CoCuAu2Pd2 (Pm): determination of the biaxial strain in the (001) plane that yields a specified in-plane stress

The aim is to find the biaxial strain in the (001) plane at which the in-plane stress of CoCuAu2Pd2 (Pm) reaches 2.7 GPa, within 0.5 GPa. This is determined by calculations with EAM in LAMMPS. Runs can be carried out at -2, -1, +1 and +2 % and at no other settings.

Starting at +2 % gave 4.4 GPa. As the result is too high and more stretching needs more tensile stress, the search was moved accordingly. With -1 %, -2.8 GPa was obtained.

A straight line through the last two runs reaches the target at about +1.3 %. The nearest available setting, +1 %, gave 2.4 GPa. This lies within the tolerance, and the search was completed.

The sequence of runs is reproduced in the table that follows.

```
strain (%)	in-plane stress (GPa)
2	4.4
-1	-2.8
1	2.4
```